Target band gap across crystals of three elements

One at a time, 12 crystals of three elements are calculated with r2SCAN in the unnamed plane-wave code until one reaches a band gap of 1.72 eV, within 0.10 eV.

For each candidate, the formation energy from earlier calculations is as follows:

```
candidate          formation energy (eV/atom)
BaMgGa (P4/nmm)                         -0.37
Al5GaAs6 (P31m)                         -0.60
In2CO (P3m1)                            -0.23
Ba3Zr2O7 (I4/mmm)                       -3.48
InCuAg2 (I-4m2)                          0.03
AlAgO2 (P3m1)                           -2.12
LaInPb (I4_1md)                         -0.51
Ca2Ge3O8 (C2/m)                         -2.36
NaAsSe2 (R-3m)                          -0.58
Co2As2O7 (C2/m)                         -1.27
Si12SnC3 (I-4m2)                         0.35
BaNiF6 (R-3m)                           -2.78
```

For crystals of three elements, earlier results show formation energy and band gap mostly moving in opposite directions. A higher formation energy therefore points to a smaller band gap. Candidate one is Ba3Zr2O7, at 3.72 eV. Since the result lies above the target, Co2As2O7 comes next, with a higher formation energy of -1.27 eV/atom. Its value is 1.46 eV. Since the result lies below the target, AlAgO2 comes next, with a lower formation energy of -2.12 eV/atom. Its value is 1.71 eV. This crystal fits the target, and no further candidates are needed.